Among 9 crystals that contain calcium, we look for a minimum direct gap of 1.806 eV within 0.090 eV. Candidates are run one after another with PBEsol in Quantum ESPRESSO. Known values of the formation energy, taken from earlier calculations, are given for all candidates in the table.

| candidate | formation energy (eV/atom) |
|---|---|
| RbCaHfNbO6 (F-43m) | -2.9547 |
| CaLiN (Pnma) | -0.7457 |
| Ca2TiSnO6 (Pmm2) | -2.6999 |
| CaZr2PbO6 (P4mm) | -2.9137 |
| CaSnS2 (R-3m) | -1.2983 |
| CaTe (rock salt) | -1.6551 |
| CaMgS2 (R-3m) | -1.8401 |
| Ca4BiSbO (I4mm) | -1.6309 |
| SrCa2SbN (P4/mmm) | -1.1114 |

The choice is guided by earlier results for crystals that contain calcium: where the formation energy is higher, the minimum direct gap is mostly smaller.

A first run on Ca4BiSbO yields 1.078 eV. With the result too low, we turn to CaMgS2, which has a lower formation energy (-1.8401 eV/atom). Result: 3.604 eV. The linear estimate from the last two results is a formation energy of about -1.6912 eV/atom. CaTe, with -1.6551 eV/atom, is nearest among those left and gives 2.451 eV. After three runs, no untried candidate has a formation energy between -1.6551 eV/atom and -1.6309 eV/atom, which is the range where the results and the search rule place the wanted crystal. Closest was CaTe, with 2.451 eV.